For PbAs2S4 (Pnma), we look for the pressure at which the lattice parameter b comes to 3.757 Å, allowing a deviation of 0.004 Å. Each run uses PBE in VASP. Calculations are available only at the following settings: 0, 1.5, 3 and 6 GPa.

At 6 GPa, the first result is 3.676 Å. The value so far is too low. Because pressure usually shortens the lattice parameters, the next setting should lie on the side this indicates, so we try 3 GPa. It gives 3.713 Å. The linear estimate from the last two runs is about −0.6 GPa. Taking the nearest setting, 0 GPa, we find 3.757 Å. This is within the tolerance, so the search ends.

All of the runs discussed in the steps above are summarised in the table that follows, in the order they were made.

| pressure (GPa) | b (Å) |
|---|---|
| 6 | 3.676 |
| 3 | 3.713 |
| 0 | 3.757 |